Matching a wanted entropy at 298 K within a set of crystals of space group P4/mmm

The task is to find, among 12 crystals of space group P4/mmm, a crystal with an entropy at 298 K of 32.34 J/(K·mol of atoms), within 1.00 J/(K·mol of atoms). We calculate the entropy at 298 K for one candidate after another, with PET-OMAD-S in UPET.

Below, the candidates are listed with their mean atomic mass, which we know beforehand.

```
candidate	mean atomic mass (u)
K2PdBr4	72
ScAlN2	25
ScAlIn2	75
Ba2SeS	96
TaCu2Ir	125
Al2RhIr	87
CaPbS2	78
Hg2Pt	199
AgRu3	103
Y2SbP	83
Al2CoRu	53
Sc2CuRu	64
```

In earlier results for crystals of space group P4/mmm, crystals whose mean atomic mass is higher mostly have an entropy at 298 K that is higher. This gives us a reasonable order in which to try the candidates.

The calculation for Al2RhIr comes first and gives 26.25 J/(K·mol of atoms). Since the value is too low, the next candidate should have a higher mean atomic mass. We take AgRu3, with 103 u, which gives 32.98 J/(K·mol of atoms). Since this falls within the tolerance, this crystal is the answer, found after two runs.